Which of 12 crystals of space group P3m1 has an effective hole mass of 0.26 mₑ, within 0.02 mₑ? To answer this, the effective hole mass is computed with r2SCAN, using VASP 6.6.1, for one candidate at a time. The table below lists the minimum direct gap of each candidate, taken from earlier calculations.

| candidate | minimum direct gap (eV) |
|---|---|
| ZnSiN2 | 1.2 |
| CaGaSnH | 1.3 |
| MgPb2Se2S | 1.1 |
| MgZn8CdSe10 | 1.5 |
| Be2Hg2SeS3 | 0.8 |
| Zn5HgTe6 | 0.9 |
| Zn5HgS6 | 1.4 |
| ZnPb3Se2S2 | 1.9 |
| YAlN2 | 2.9 |
| Ga2CS | 1.7 |
| Ga3In3AsP5 | 1.0 |
| Cd3Te2Se | 0.7 |

In earlier results for crystals of space group P3m1, those with a larger minimum direct gap mostly had a larger effective hole mass. The search relies on this trend when choosing candidates.

1. The calculation for Be2Hg2SeS3, the first candidate, gives 0.39 mₑ.
2. Since the result is above the target, a crystal with a smaller minimum direct gap is chosen next. This is Cd3Te2Se, whose minimum direct gap is 0.7 eV, and its result is 0.26 mₑ.

That result is within the tolerance, so this is the crystal that was sought.